The runs below seek the pressure at which ReMoS4 (P-3m1) has a lattice parameter c of 22.8975 Å, within 0.0500 Å. All of them were carried out with PBE+D3(BJ) in VASP 6.6.1. Runs can be carried out at 0, 2, 4 and 6 GPa and at no other settings.

A first calculation at 0 GPa returns 23.8537 Å.

The value so far was too high, and since pressure usually shortens the lattice parameters, the search moved to 2 GPa, which gave 23.4202 Å.

A straight line through the last two runs reaches the target at about 4.4 GPa. The nearest available setting is 4 GPa, and the run there gives 23.1183 Å.

According to a linear estimate based on the last two runs, the target is reached at about 5.5 GPa. The nearest available setting is 6 GPa, where the result is 22.8637 Å.

That result lies close enough to the target of 22.8975 Å, and no further runs were needed.